**Strain along [0001] under uniaxial stress required for a target volume per atom of VWCN (R3m)**

Calculations with PBEsol in SIESTA 5.4.2 determine the strain along [0001] under uniaxial stress at which the volume per atom of VWCN (R3m) comes to 9.610 Å³, within 0.010 Å³. Calculations are available only at -2, -1, 0, +1 and +2 %.

A first run at 0 % yields 9.665 Å³. With the value too high and given that stretching a crystal usually gives it more volume, the next run uses −1 %. It gives 9.614 Å³. The target 9.610 Å³ is met within the tolerance, which ends the search after two runs.